Using HSE06 in VASP 6.6.1, we look for the share of O replaced by H that gives SiO2 (rutile) a lattice parameter a of 4.4339 Å, within 0.0100 Å. For this question the available settings are 0, 6.25, 12.5 and 25 %, and the answer must be drawn from among them.

Starting at 12.5 %, we find 4.2482 Å. The value is too low. Since one run alone does not show which way to go, we make a second at 0 %, which gives 4.1771 Å. The result moved away from the target, so the next run lies on the opposite side, at 25 %. It gives 4.4367 Å. The target of 4.4339 Å is thus met within the tolerance, and the search ends. Between the runs, interpolation puts the point where the value is exactly 4.4339 Å at about 24.81 %.